Calculations with PBEsol, performed in VASP, are used to find the pressure at which TiB2 (P6/mmm) has a bulk modulus of 275 GPa, allowing a deviation of 1 GPa. Calculations are available only at the settings 0, 2.5, 5 and 7.5 GPa.

A first calculation at 5 GPa gives a value of 284 GPa. The first result exceeds the target. To learn which way the value changes, a second run is made at 7.5 GPa, and it yields 294 GPa.

From the last two runs, a linear estimate puts the target at roughly 2.8 GPa. At 2.5 GPa, the nearest setting available, the result is 275 GPa. The result falls within the tolerance, which ends the search after three runs.